Of 13 crystals that contain zirconium, the one whose effective electron mass equals 1.21 mₑ to within 0.05 mₑ is to be identified. Calculations are done singly, with PBEsol using VASP. The geometries were not relaxed in these calculations but taken from an earlier relaxation with PBE.

The candidates and their minimum direct gap, as obtained in earlier calculations, are as follows.

```
candidate   structure  minimum direct gap (eV)
ZrGeO4         P2_1/m                    3.835
Lu4ZrSe4O4       C2/m                    0.658
LiZr2AlO6        Pmm2                    2.370
ZrTa2HgO8          Cm                    1.682
NaZr2HO5           Cm                    3.201
ZrTi5N4O6          Cm                    1.638
MgZrTa2O8          Cm                    3.293
ZrTi2GeO8          P2                    2.621
Zr2As3PS12         Pm                    1.095
Zr2TiSiO8         I-4                    3.339
ZrSn2PbO6      P4/mmm                    1.330
Ba2ZrPbO6      P4/mmm                    1.535
ZrHfO4         I4_1/a                    4.300
```

Earlier results for crystals that contain zirconium show that those with a larger minimum direct gap mostly have a larger effective electron mass. This trend guides the choice of candidates here. Starting with LiZr2AlO6, the result was 0.54 mₑ. As the value is too low, the search moved to a larger minimum direct gap, choosing ZrGeO4 (3.835 eV). The calculation gave 1.24 mₑ. This identifies the crystal in question, and no further candidates were examined.